# The biaxial strain in the (001) plane at which Ga2Cu (P4/mmm) reaches a target volume per atom

The question here is which biaxial strain in the (001) plane sets the volume per atom of Ga2Cu (P4/mmm) to 15.6 Å³, within 0.1 Å³, and we answer it with LDA calculations in GPAW. The available settings are 0, +1.5, +3 and +4.5 %, and no others.

At 0 %, the first run yields 14.7 Å³. The value so far is too low. Since stretching a crystal usually gives it more volume, the next run moves to +3 %, which gives 15.3 Å³.

Drawing a straight line through the last two results, we expect the target at about +4.5 %. The nearest setting, +4.5 %, yields 15.6 Å³. This lies within the tolerance of the target, so the search ends.